The aim is to find which of 8 crystals that contain nitrogen has a shear modulus of 131.9 GPa, to within 3.0 GPa. The shear modulus is calculated for one candidate at a time with PET-OMat-S in UPET. The formation energy of each candidate, known from earlier calculations, is listed below.

| candidate | formation energy (eV/atom) |
|---|---|
| Y3Sc2InN6 (P2/m) | -1.450 |
| HfTiN2 (C2/m) | -1.789 |
| Ge3Sn3N8 (C2) | 0.140 |
| SiGe4PbN8 (C2/m) | 0.146 |
| YSc4N5 (I4/m) | -1.894 |
| Ge2SiN4 (Cc) | -0.378 |
| TaV4N5 (P-6m2) | -1.186 |
| Al2Sb6PN7 (Cm) | 0.141 |

Earlier results for crystals that contain nitrogen show that those with a higher formation energy mostly have a lower shear modulus, which guides the choice of candidate.

Starting with TaV4N5, the result is 243.1 GPa. As the result is too high, the search moves to a higher formation energy, choosing SiGe4PbN8 (0.146 eV/atom). This gives 131.2 GPa. This is the crystal being sought, so the search ends here.